Using VASP 6.6.1 at the RPBE level, we searched for the strain along [001] under uniaxial stress giving SiC (zinc blende) a mean nearest-neighbour distance of 1.8975 Å, within 0.0008 Å. Calculations can only be run at the following settings: -2.4, -1.2, 0, +1.2 and +2.4 %.

At -1.2 % the result is 1.9007 Å. Because stretching a crystal usually moves its atoms apart, a result that is too high calls for a move towards -2.4 %. That run gives 1.8973 Å.

Close enough to 1.8975 Å, so the search is complete. Interpolated between the runs, -2.33 % would give 1.8975 Å exactly.